**Sc (hcp): matching a target lattice parameter a by varying the pressure**

The question was at which pressure the lattice parameter a of Sc (hcp) reached 3.2619 Å, within 0.0040 Å. We answered it with revPBE calculations in GPAW. The answer had to come from runs at 0, 1.5, 3 and 4.5 GPa. Those were the only settings allowed.

At 0 GPa, the first run gave 3.3418 Å. The current value was too high. The next step followed from the fact that pressure usually shortens the lattice parameters. We chose 1.5 GPa. It gave 3.3129 Å. We drew a straight line through the last two results. It hit the target near 4.1 GPa. We ran the closest setting, 4.5 GPa, and got 3.2617 Å. The result was close enough to the target of 3.2619 Å. The search ended after three runs.